The search looked for a bulk modulus of 70 GPa, within 5 GPa, among 10 crystals that contain aluminium. Each candidate was calculated in turn in VASP at the PBEsol level.

Below, each candidate is listed with its formation energy, taken from earlier calculations.

| candidate | structure | formation energy (eV/atom) |
|---|---|---|
| MgAl7 | P-6m2 | 0.03 |
| AlCo2Ge2 | P-3m1 | -0.37 |
| TiAlCoCu | P4mm | -0.37 |
| AlInO3 | R3c | -2.36 |
| AlAu5 | P-62m | -0.18 |
| NbAlCoCu | P4mm | -0.27 |
| Al2InSb3 | P3m1 | -0.09 |
| Al2GaInN4 | P-42m | -0.86 |
| Al2GaInSb3As | Pm | -0.13 |
| Al5Ru | Pmmm | -0.24 |

Earlier results for crystals that contain aluminium showed that those with a higher formation energy mostly had a lower bulk modulus, and this guided the choice of candidates. The search began with NbAlCoCu, which gave 180 GPa. To bring the value down, MgAl7 was calculated next, its formation energy being 0.03 eV/atom and thus higher. The result was 72 GPa. The crystal therefore met the requirement, and the search stopped here.